Mean nearest-neighbour distance across crystals that contain boron

This entry looks for a mean nearest-neighbour distance of 1.6686 Å, to within 0.0200 Å, among 10 crystals that contain boron, calculating one candidate at a time with SCAN in VASP.

Already available for every candidate is the mean atomic mass, listed here.

\begin{tabular}{lrr}
\hline
candidate & structure & mean atomic mass (u) \\
\hline
In2BP3 & P3m1 & 55.56 \\
GaBPN & P3m1 & 31.38 \\
AlBPN & P3m1 & 20.69 \\
GaBAs2 & P-4m2 & 57.59 \\
AlBAs2 & R3m & 46.91 \\
Al3BN4 & Cm & 18.47 \\
Ga2BSbAs2 & P3m1 & 70.31 \\
LiB & P6\_3/mmc & 8.88 \\
InBPN & P3m1 & 42.65 \\
BN & zinc blende & 12.41 \\
\hline
\end{tabular}

Previous data on crystals that contain boron link a higher mean atomic mass to a larger mean nearest-neighbour distance in most cases, and that steers which candidate comes next.

First candidate: GaBAs2, with a mean nearest-neighbour distance of 2.2115 Å.

Too high. Next is BN, which has a lower mean atomic mass (12.41 u), giving 1.5620 Å.

A linear estimate from the last two results places the target near a mean atomic mass of 19.83 u. The closest remaining candidate is AlBPN (20.69 u), which gives 1.7692 Å.

The linear estimate from the last two results is a mean atomic mass of about 16.67 u. Of the crystals left, Al3BN4, at 18.47 u, is nearest, and it gives 1.7293 Å.

The search ends here with no match after four runs. Going by the results so far and the rule that guided the search, the wanted crystal should have a mean atomic mass between 12.41 u and 18.47 u, but none of the untried candidates falls in that range. The closest result was for Al3BN4, at 1.7293 Å.